Adjusting pressure to reach a chosen lattice parameter a in SiC (zinc blende)

For SiC (zinc blende), I searched for the pressure that brings the lattice parameter a to 4.283 Å ± 0.004 Å. All runs used r2SCAN in GPAW. Calculations can be carried out at 0, 5, 10 and 15 GPa and at no other setting.

At 0 GPa, the first result was 4.366 Å. The last value was too high. Because pressure usually shortens the lattice parameters, I chose 5 GPa for the next run, and it gave 4.335 Å. From a straight line through the last two runs I expected the target near 13.4 GPa. The run at 15 GPa, the nearest setting, gave 4.280 Å. The result lies within the tolerance of the target, so no further runs are needed.